This entry looks for the biaxial strain in the (0001) plane at which Mg3Zn2CdO6 (P3m1) has a band gap of 0.642 eV, within 0.004 eV. The runs use LDA in CP2K 2026.2. Structures were relaxed beforehand with PBE. The choice of setting is limited to -2, -1, 0, +1 and +2 %.

Starting at 0 % gives a value of 0.696 eV. The value is above the target. A second run at +1 % is needed to find the direction. It gives 0.714 eV.

By a straight line through the last two results, the target lies at about -3.0 %. -2 % is the nearest setting that can be used. It gives 0.642 eV. That is within the allowed distance from 0.642 eV. The search is complete.